## The density of TiTaSi2 (Pm) and the pressure needed to hit the target

The question was what pressure brings the density of TiTaSi2 (Pm) to 7.96 g/cm³, give or take 0.02 g/cm³. I searched for the answer with r2SCAN in the unnamed plane-wave code. The settings available to me are 0, 2.5, 5 and 7.5 GPa, and nothing in between.

At 0 GPa, the first result was 7.83 g/cm³.

The last result was too low, and since pressure raises the density, 2.5 GPa was the sensible next setting. That run gave 7.96 g/cm³.

That falls within the tolerance, so I did not need further runs. It took two runs in all.